**Finding a wanted Grüneisen parameter among crystals of space group P4/mmm**

The aim is to find, among 9 crystals of space group P4/mmm, a crystal whose Grüneisen parameter is 1.65 within 0.03. We use PBE in Quantum ESPRESSO and calculate one candidate at a time.

The shear modulus of each candidate is known from previous calculations and is given in the table.

```
candidate  shear modulus (GPa)
MgZnO2                   87.73
Sr2TeSe                  23.08
CaPbS2                   32.31
RbKCl2                    8.40
Na2BrCl                  12.46
Na2HF                    23.61
Sr2SeS                   29.51
CaMgS2                   43.03
ScInN2                  109.79
```

Earlier work on crystals of space group P4/mmm shows that their Grüneisen parameters mostly grow with their shear moduli, so the shear modulus of a candidate is a fair guide to its Grüneisen parameter.

1. For CaPbS2, the first candidate, the Grüneisen parameter is 1.85.
2. Too high, so we pick a lower shear modulus. For RbKCl2, with 8.40 GPa, we get 1.67.

This is the crystal we were after, which ends the search after two runs.